Search among crystals of space group P3m1 for a given volume per atom

Which of 9 crystals of space group P3m1 has a volume per atom within 0.7 Å³ of 11.3 Å³? Candidates are calculated one by one with PET-MAD-S 1.6 in UPET 0.3.1. Known values of mean atomic mass for all candidates are listed here.

| candidate | mean atomic mass (u) |
|---|---|
| Si5Ge6C | 49 |
| AlGaTlSb3 | 111 |
| NbSi2C3 | 31 |
| Mg2Hg4Te3S3 | 111 |
| ZrTa2SiC4 | 66 |
| HgPb2SeS2 | 126 |
| TaSiC2 | 58 |
| Al2GaInP4 | 45 |
| BaCd2TeC | 100 |

The choice is guided by earlier results for crystals of space group P3m1: a larger volume per atom is mostly found where the mean atomic mass is higher.

1. For the first candidate, TaSiC2, the volume per atom comes out as 12.2 Å³.
2. Above target. Next is Si5Ge6C, chosen for its lower mean atomic mass (49 u), with the result 19.7 Å³.
3. For Si5Ge6C, the result departs from the rule of thumb and moves away from the target. Factors besides mean atomic mass play a role here. The search proceeds. Since the value is above the target, a crystal with a lower mean atomic mass is chosen next. This is NbSi2C3 (31 u), which gives 11.6 Å³.

This crystal is the one that was looked for, and the search ends here.